Among 14 crystals that contain tin, we search for one with a transverse speed of sound of 2.323 km/s within 0.070 km/s. Candidates are computed one by one using MACE-MPA-0 in MACE 0.3.16. Below, the candidates are listed with their known mean atomic mass.

```
candidate              mean atomic mass (u)
LiSn2SbO6 (R3)                         46.2
SiSn2C3 (Cmc2_1)                       50.3
Si3Sn5 (P-43m)                         84.7
GdAuSn (half-Heusler)                 157.6
Ge4Sn3C3 (Cm)                          68.3
TiCo2Sn (Heusler)                      71.1
Si3Ge3SnC (Amm2)                       54.1
Ni2CuSn (Ama2)                         74.9
Li2LaSn (Heusler)                      67.9
YPtSn2 (P4/mmm)                       130.4
ZrSnPb2Se6 (Cm)                       109.8
Ca3SnO (Pm-3m)                         51.0
Si7GeSnC7 (R3m)                        29.5
Si5Sn3 (R3m)                           62.1
```

Within crystals that contain tin, previous results link a higher mean atomic mass mostly to a lower transverse speed of sound. The next candidate is chosen with this in mind. First in line is YPtSn2, with a transverse speed of sound of 1.729 km/s. Since the value is too low, ZrSnPb2Se6 is tried next, having a lower mean atomic mass of 109.8 u. It yields 1.090 km/s. With ZrSnPb2Se6, the rule of thumb based on mean atomic mass fails, and the result moves away from the target. The search continues. A lower mean atomic mass is needed, and Si5Sn3 (62.1 u) is calculated next, returning 2.527 km/s. The linear estimate for mean atomic mass is about 68.9 u. Of the remaining candidates, Ge4Sn3C3 (68.3 u) is nearest and returns 2.307 km/s. This identifies the crystal sought, which concludes the search.